This section determines, by SevenNet-0 calculations in SevenNet, the biaxial strain in the (001) plane that brings the in-plane stress of Cu2ZnSnSe4 (I-42m) to -0.891 GPa within 0.080 GPa. The set of permitted settings is restricted to -1.6, -0.8, +0.8 and +1.6 %.

Starting at +0.8 %, the result is 0.401 GPa. Present result: too high. Relevant relation: more stretching needs more tensile stress. Next setting: -0.8 %. Result at -0.8 %: -0.412 GPa. Assuming a straight line through the last two results, the target lies near -1.74 %. The run is made at the closest available setting, -1.6 %, and gives -0.850 GPa. The deviation from -0.891 GPa is within the tolerance. The search is complete after three runs.